For Si3Ge (C2/m), we look for the pressure at which the density comes to 3.275 g/cm³, allowing 0.006 g/cm³ either way. We use r2SCAN in VASP 6.6.1 for each calculation. For this question, the runs are limited to 0, 1, 2, 3 and 4 GPa. Other settings cannot be computed here.

For a start, we try 1 GPa, which gives 3.180 g/cm³.
The current result is too low. We can use what we know, namely that pressure raises the density, to pick 2 GPa as the next setting. It gives 3.213 g/cm³.
Following a straight line through the last two runs, the target should be at about 3.9 GPa. So we try 4 GPa, the nearest available setting, and get 3.276 g/cm³.
We have hit the target of 3.275 g/cm³ closely enough, so no more runs are needed. In total the search took three runs.